Using Quantum ESPRESSO 7.5 with PBEsol, runs at several values of the pressure are made until the mean nearest-neighbour distance of Al6CuPt2 (P-3m1) is within 0.0020 Å of 2.4727 Å. Runs are available only at the following settings: 0, 2, 4 and 6 GPa.

At 0 GPa, the starting point, the result is 2.5153 Å. So far the result is too high. It is known that pressure usually brings the atoms closer together, which points the search toward 4 GPa. That run gives 2.4859 Å. From a straight line through the two latest results, the target should be reached at roughly 5.8 GPa. At 6 GPa, the nearest setting available, the result is 2.4722 Å. That falls within the tolerance, which completes the search in three runs.